Which biaxial strain in the (0001) plane gives Ge3N4 (P6_3/m) a minimum direct gap of 1.632 eV, within 0.020 eV? Each run is a PBE calculation in GPAW 26.7.0. Runs are limited to -1, -0.5, 0, +0.5 and +1 %.

Starting at +1 %, the result is 1.517 eV.
The first run used a setting at one end of the available range, and its value came out too low. Only settings on one side remain, so the next run uses +0.5 %. It gives 1.635 eV.
The search ends at +0.5 %. Value 1.635 eV, target 1.632 eV, two runs in total.